# Search for the strain along [010] under uniaxial stress that gives Cr2Mo2C3 (C2/m) a target volume per atom

The question is at which strain along [010] under uniaxial stress the volume per atom of Cr2Mo2C3 (C2/m) reaches 10.258 Å³, within 0.008 Å³. Calculations with PBEsol in Quantum ESPRESSO 7.5 answer it. Calculations can be performed at -1.5, -0.75, 0, +0.75 and +1.5 % and at no other setting.

A first run at -1.5 % gives 10.212 Å³. Status: the value is too low. Known relation: stretching a crystal usually gives it more volume. Next setting: 0 %. Result: 10.293 Å³.

Drawing a straight line through the last two runs puts the target at about -0.65 %. The run is made at -0.75 %, as close as possible. It gives 10.254 Å³. This lies within the tolerance. The search ends after three runs.